Which of these 10 crystals with the wurtzite structure has an elastic constant C12 of 44 GPa, within 3 GPa? To find out, I calculate the elastic constant C12 for one candidate at a time with SevenNet-0 in SevenNet 0.13.0. Earlier calculations give the mean nearest-neighbour distance for every candidate, as follows:

```
candidate,mean nearest-neighbour distance (Å)
BeO,1.656
CdO,2.226
InAs,2.680
CuO,1.939
GeSn,2.687
ZnO,2.003
ZnS,2.361
CuH,1.728
SiGe,2.427
CdS,2.573
```

For crystals with the wurtzite structure, earlier results suggest that the mean nearest-neighbour distance and the elastic constant C12 mostly move in opposite directions: a larger mean nearest-neighbour distance tends to mean a lower elastic constant C12. I chose the candidates with this in mind. I started with ZnO, which gave 116 GPa. That is too high, so the next candidate has a larger mean nearest-neighbour distance: GeSn, with 2.687 Å. It gave 33 GPa. Drawing a straight line through the last two results, the target should lie near a mean nearest-neighbour distance of 2.596 Å. The closest remaining candidate is CdS (2.573 Å), which gave 45 GPa. That matches the target of 44 GPa within the tolerance, so this is the crystal I was looking for. It took three runs to find it.